### Matching a target volume per atom within crystals of space group P3m1

Candidates from 14 crystals of space group P3m1 are calculated one by one with SevenNet-l3i5 in SevenNet until one has a volume per atom of 18.01 Å³ within 0.80 Å³. The known mean atomic mass of the candidates is as follows:

| candidate | mean atomic mass (u) |
|---|---|
| YScInN3 | 48.5 |
| Ti3Nb3Al2C4 | 43.7 |
| Zn2CdSe2S | 72.2 |
| TiAl2W3C2 | 84.7 |
| TaWMoP3 | 92.3 |
| MgSnN2 | 42.8 |
| GaIn2As2P | 80.0 |
| Zn2CdHg3Te6 | 134.2 |
| AlGa3In2P6 | 54.3 |
| In3BN4 | 51.4 |
| SiSn3 | 96.1 |
| Si3Ge4C | 48.3 |
| BaCd2BiSb | 138.6 |
| Si3Ge2C | 40.3 |

The choice uses the trend found earlier for crystals of space group P3m1: a higher mean atomic mass mostly comes with a larger volume per atom.

First, SiSn3 is calculated, giving 31.88 Å³.

A lower mean atomic mass should lower the result, so Si3Ge2C (40.3 u) is calculated next, giving 17.56 Å³.

This crystal matches the target of 18.01 Å³ within tolerance and is the one sought, found after two runs.